# Screening of crystals that contain niobium for a given formation energy

Among 12 crystals that contain niobium, we seek one with a formation energy of -2.3975 eV/atom within 0.1000 eV/atom. The calculations use MACE-MPA-0 as implemented in MACE 0.3.16, one candidate at a time. Previous calculations provide the mean nearest-neighbour distance for all candidates. The table below collects them.

```
candidate    structure  mean nearest-neighbour distance (Å)
ZrNbPb2O6         P4/m                               2.1960
Hf3NbN2           Amm2                               2.2059
Nb2Cd3Bi4        P-43m                               2.8280
Ta2NbSi6          C222                               2.5885
ZrNbO4              Pc                               2.1056
Nb4CN3            Fmm2                               2.2316
BaNb2SnO6       P4/mmm                               2.2343
Ta4NbVN6            P3                               2.0609
Ta3Nb4VC2N6         Cm                               2.1839
Nb2NiRuSi2        R-3m                               2.4708
Sr2NbBiTe6       P-3m1                               3.0085
Nb8Au           I4/mmm                               2.8469
```

In earlier results for crystals that contain niobium, a larger mean nearest-neighbour distance usually accompanies a higher formation energy. Candidates are chosen with this in mind. We compute Nb8Au first and obtain -0.0436 eV/atom. This exceeds the target. The next candidate has a smaller mean nearest-neighbour distance. We choose ZrNbO4, with 2.1056 Å, which yields -2.9954 eV/atom. We draw a straight line through the last two results. It places the target near a mean nearest-neighbour distance of 2.2558 Å. The nearest remaining candidate, BaNb2SnO6 at 2.2343 Å, gives -2.4463 eV/atom. With this result inside the tolerance, the search identifies this crystal and stops.